## Finding the biaxial strain in the (0001) plane at which Ge2Sb2Te5 (P-3m1) has the desired band gap

The aim is to find the biaxial strain in the (0001) plane at which the band gap of Ge2Sb2Te5 (P-3m1) comes to 0.301 eV, within 0.005 eV. Calculations with PBE in GPAW are used for this. The crystal structures had been relaxed beforehand with a different method, rVV10. Calculations are possible at 0, +1, +2 and +3 % and at no other settings.

The search begins at 0 %, with a result of 0.360 eV.

The first value, obtained at the extreme setting, exceeds the target. Only one side is left open, and the next run, with +1 %, gives 0.337 eV.

By a linear estimate from the last two runs, the target lies near +2.6 %. The closest available setting, +3 %, gives 0.267 eV.

The last two runs, joined by a straight line, point to about +2.0 %. At +2 %, the nearest setting available, the result is 0.300 eV.

This is within the tolerance, and the search ends here.